The share of Ge replaced by As at which GeSn (zinc blende) reaches a given lattice parameter a

This part of the data set asks at which share of Ge replaced by As the lattice parameter a of GeSn (zinc blende) reaches 6.27 Å, within 0.01 Å. The answer comes from calculations with PBE in GPAW 26.7.0. The data set contains runs for 0, 6.25, 12.5 and 25 %, and for no other settings.

The first setting tried is 12.5 %, and the result is 6.24 Å.
Too low so far. A second point is needed to find the direction, and the run at 6.25 % gives 6.22 Å.
From a straight line through the last two points, the target lies at about 21.9 %. The run at 25 %, which is closest to that, gives 6.27 Å.
The result is within the tolerance, so the search stops here.